The aim is to find, among 8 crystals that contain chlorine, one with an effective electron mass of 1.09 mₑ, within 0.04 mₑ. Candidates are calculated one by one with MS2 in GPAW 26.7.0. All calculations use structures previously relaxed with r2SCAN. The band gap of every candidate is known from earlier calculations:

```
candidate           band gap (eV)
Cs2AgSbCl6 (Fm-3m)           1.45
Cs2SnI4BrCl (I4mm)           0.88
CsClO3 (R3m)                 5.86
LiScAg2Cl6 (Fm-3m)           2.05
Cs2SnBr3Cl3 (R3m)            2.41
CsSnI2Cl (P4/mmm)            0.32
K2GeSnCl6 (Pm)               3.23
RbClO3 (R3m)                 5.76
```

For crystals that contain chlorine, earlier results show band gap and effective electron mass mostly rising together. A larger band gap therefore points to a larger effective electron mass.

The first candidate is CsSnI2Cl, with an effective electron mass of 0.07 mₑ. The value falls short of the target, which points to a larger band gap. K2GeSnCl6, with 3.23 eV, gives 1.74 mₑ. The last two results, joined by a straight line, place the target at a band gap of about 2.10 eV. LiScAg2Cl6, at 2.05 eV, is nearest and gives 0.39 mₑ. Drawing a straight line through the two latest points gives a band gap near 2.66 eV, so Cs2SnBr3Cl3 (2.41 eV) is next. It gives 0.51 mₑ. The search ends without a match. The results so far and the rule that guided the search indicate that the wanted crystal should have a band gap between 2.41 eV and 3.23 eV, but no untried candidate falls in that range. The closest result was that of Cs2SnBr3Cl3, at 0.51 mₑ.